## Matching a wanted substitution energy within a set of point defects in crystals that contain aluminium

We look for a substitution energy of 4.2 eV, within 0.2 eV, among 11 point defects in crystals that contain aluminium. Each candidate is calculated separately. The method is SevenNet-l3i5, the program SevenNet 0.13.0.

Below is the distance to the site's neighbours of each candidate, as found in earlier calculations.

\begin{tabular}{lrrr}
\hline
candidate & crystal structure & defect & mean distance to neighbours (Å) \\
\hline
Al4CuRh & I422 & Mn-doped, cell of 24 atoms & 2.526 \\
Al6Sb3AsP2 & Cm & Si-doped, cell of 48 atoms & 2.514 \\
AlIn5N6 & P3m1 & Si-doped, cell of 36 atoms & 2.450 \\
AlGa2InSb4 & Pmm2 & Te-doped, cell of 32 atoms & 2.877 \\
Al2GaAsP2 & P3m1 & Zn-doped, cell of 24 atoms & 2.426 \\
AlIn3N4 & P-43m & Cd-doped, cell of 32 atoms & 2.267 \\
AlRe2 & I4/mmm & Mn-doped, cell of 27 atoms & 2.812 \\
Al4CO4 & Cmc2\_1 & N-doped, cell of 36 atoms & 1.833 \\
NbAlRu2 & Heusler & Zn-doped, cell of 32 atoms & 2.717 \\
AlInCu2S4 & I-4 & Zn-doped, cell of 32 atoms & 2.363 \\
YScAlInO6 & R3 & Zn-doped, cell of 40 atoms & 2.126 \\
\hline
\end{tabular}

The distance to the site's neighbours helps us here. In earlier results for point defects in crystals that contain aluminium, crystals with a larger distance to the site's neighbours mostly had a lower substitution energy.

We begin with Zn-doped NbAlRu2 and obtain 1.5 eV. Too low. We need a smaller distance to the site's neighbours, so we take Cd-doped AlIn3N4 (2.267 Å). It gives 4.3 eV. This crystal meets the target of 4.2 eV. The search ends after two runs.